# Screening of crystals of space group Imm2 that contain nitrogen for a given Young's modulus

The aim was to find which of 13 crystals of space group Imm2 that contain nitrogen has a Young's modulus of 120.78 GPa, within 10.00 GPa. Candidates were calculated one after another using PET-OMAD-S in UPET. The formation energy of each candidate is known from earlier calculations and is listed below.

\begin{tabular}{lr}
\hline
candidate & formation energy (eV/atom) \\
\hline
GaIn2AsN2 & -0.024 \\
Ta2NbN3 & -1.358 \\
Hf2NbCN2 & -1.483 \\
Al2GaP2N & -0.576 \\
LuScInN3 & -1.152 \\
GaIn4N5 & -0.103 \\
Al5P4N & -0.629 \\
Zr8TeSe3N8 & -1.723 \\
Zr4HfCN4 & -1.794 \\
Al2GaAs2N & -0.459 \\
Al2GaSb2N & -0.200 \\
AlIn6BP6N2 & -0.114 \\
Zr8Te3SeN8 & -1.621 \\
\hline
\end{tabular}

The search is guided by a trend seen in earlier results for crystals of space group Imm2 that contain nitrogen. In these, a higher formation energy is mostly accompanied by a lower Young's modulus.

GaIn2AsN2 was calculated first and gave a Young's modulus of 105.28 GPa.

With the result below the target, we turned to AlIn6BP6N2, whose formation energy of −0.114 eV/atom is lower. It yielded 101.44 GPa.

With AlIn6BP6N2, the result moved away from the target. This shows that the formation energy is not the whole story. With the result below the target, we turned to Al2GaAs2N, whose formation energy of −0.459 eV/atom is lower. It yielded 123.77 GPa.

It is therefore the crystal that was looked for. The search required three runs.